**The mean nearest-neighbour distance of crystals that contain hafnium and the search for a specified value**

This search examines 11 crystals that contain hafnium for a mean nearest-neighbour distance of 2.4308 Å, with a tolerance of 0.0300 Å. Each candidate is calculated individually with PBEsol, using VASP. For all candidates, the mean atomic mass is available in advance, as shown below.

| candidate | mean atomic mass (u) |
|---|---|
| HfNbSi (Ima2) | 99.8 |
| BaHfSi3O9 (P-6c2) | 38.9 |
| HfMoS3 (P2_1/m) | 74.1 |
| HfSiN2O (Cm) | 50.1 |
| SrHfZn4Sb4 (P2/m) | 101.5 |
| HfSiO (P4/nmm) | 74.2 |
| MgHfCu2S4 (P-3m1) | 57.3 |
| Hf2Ni8As3P (Amm2) | 77.3 |
| Ca3Hf3Ge2C2 (P-4m2) | 82.5 |
| Zr3Hf2SiCN3 (Imm2) | 71.3 |
| HfNbO4 (Pmn2_1) | 55.9 |

Earlier results for crystals that contain hafnium show that those with a higher mean atomic mass mostly have a larger mean nearest-neighbour distance. This guides the choice of candidates.

1. Starting with SrHfZn4Sb4, one obtains a mean nearest-neighbour distance of 2.7640 Å.
2. This is too high, so a crystal with a lower mean atomic mass is taken next. The choice is Ca3Hf3Ge2C2, with a mean atomic mass of 82.5 u, and it gives 2.4363 Å.

This crystal therefore meets the target of 2.4308 Å, and the search concludes after two runs.